The biaxial strain in the (100) plane is sought at which the volume per atom of Si2GeN4 (Pm) comes to 11.08 Å³, to within 0.02 Å³. Runs use PBE with Quantum ESPRESSO. Calculations are available only at -1.5, -0.75, 0, +0.75 and +1.5 %.

At 0 %, the starting point, the result is 11.29 Å³. The value so far is too high. Since stretching a crystal usually gives it more volume, the next run uses −0.75 %, which gives 11.19 Å³. A linear estimate through the last two points gives about −1.57 %, so the next run is at −1.5 %. It yields 11.08 Å³. This value is close enough to 11.08 Å³, so no further runs are needed. Total: three runs.